**Selecting from crystals of space group Pnma by maximum atomic spin moment**

Which of 12 crystals of space group Pnma has a maximum atomic spin moment of 2.86 μB within 0.30 μB? Maximum atomic spin moment is calculated one candidate at a time with PBE+U in VASP 6.6.1.

Known volumes per atom of the candidates, taken from earlier calculations, are listed below.

```
candidate  volume per atom (Å³)
VCuAgO4                   12.58
CaEuGe                    30.29
BaVBO4                    13.21
MnPdBO4                   13.67
Gd3NiSn2                  26.43
EuYPt                     27.82
NaVGeO4                   11.97
GaCdCoO4                  10.20
EuPtSn                    24.40
LiCoPO4                   10.16
MnAsO4F                   13.06
Gd2AuAsP2                 21.68
```

Previous results for crystals of space group Pnma mostly pair a larger volume per atom with a larger maximum atomic spin moment, and candidates are chosen accordingly.

The first candidate, MnPdBO4, gives 4.14 μB.

The result is too high, which points to a smaller volume per atom. The next candidate is therefore LiCoPO4, with a volume per atom of 10.16 Å³, and it gives 2.75 μB.

Match found after two runs: this crystal meets 2.86 μB within tolerance.